### Finding a crystal of a chosen electronic permittivity among crystals with the rock-salt structure

Which of 10 crystals with the rock-salt structure has an electronic permittivity of 5.013, within 0.200? Candidates are calculated one after another with PBE, run in the unnamed code. Values of band gap from earlier calculations are given for each candidate in the table below.

| candidate | band gap (eV) |
|---|---|
| RbF | 5.515 |
| NaF | 6.087 |
| BaS | 2.233 |
| GaN | 0.408 |
| CaTe | 1.564 |
| AgCl | 0.923 |
| RbI | 3.776 |
| RbCl | 4.834 |
| RbBr | 4.190 |
| LiF | 8.829 |

Earlier results for crystals with the rock-salt structure show that those with a larger band gap mostly have a lower electronic permittivity. This was used to guide the choice.

1. RbI is calculated first. Its electronic permittivity comes out as 2.711.
2. Since the last value falls short of the target, a candidate with a smaller band gap is chosen. AgCl (0.923 eV) gives 4.987.

This crystal is the one sought, and the search ends.